Screening crystals of space group Cmmm by band gap

Target: a band gap of 2.9 eV, within 0.1 eV. The candidates are 13 crystals of space group Cmmm. We run G0W0@LDA calculations in ABINIT 10.8.3, one crystal after another. The crystal structures were relaxed beforehand with PBEsol.

The mean atomic mass is already known for every candidate. It is listed below.

\begin{tabular}{lr}
\hline
candidate & mean atomic mass (u) \\
\hline
TiGeO4 & 30.75 \\
ZrHfO4 & 55.62 \\
NbInO4 & 45.29 \\
SiGeO4 & 27.45 \\
HfGeO4 & 52.52 \\
ZrSiO4 & 30.55 \\
TaAlO4 & 45.32 \\
TiSiO4 & 23.32 \\
ZrTiO4 & 33.85 \\
HfTiO4 & 48.39 \\
ZrGeO4 & 37.98 \\
HfSnO4 & 60.20 \\
ScTaO4 & 48.32 \\
\hline
\end{tabular}

Earlier results for crystals of space group Cmmm show a trend. Those with a higher mean atomic mass mostly have a larger band gap. We use this to guide the choice.

The search begins with NbInO4, which gives 3.5 eV.

Since the value is too high, we look for a lower mean atomic mass. ZrGeO4 has 37.98 u. It gives 3.1 eV.

A linear estimate from the last two points suggests a mean atomic mass near 34.32 u. The closest remaining crystal is ZrTiO4, at 33.85 u. The result is 3.6 eV.

Against expectation, ZrTiO4 lands further from the target. Other factors besides the mean atomic mass play a role. Since the value is too high, we look for a lower mean atomic mass. TiSiO4 has 23.32 u. It gives 2.9 eV.

This crystal meets the target of 2.9 eV within the tolerance. We stop here, after four runs.